At which strain along [010] under uniaxial stress does the volume per atom of Al3GaSb2As2 (Pm) reach 26.108 Å³ within 0.020 Å³? Determined by calculations with PBEsol in VASP 6.6.1. Only the settings -1, 0, +1 and +2 % are available for runs.

First run at -1 % gives 25.728 Å³. It is known that stretching a crystal usually gives it more volume. With the value too low, this favours +1 %, which gives 25.992 Å³. By a straight line through the last two runs, the target lies at about +1.9 %. Run at +2 %, the nearest available: 26.117 Å³. That matches 26.108 Å³ within tolerance, and the search stops here, after three runs.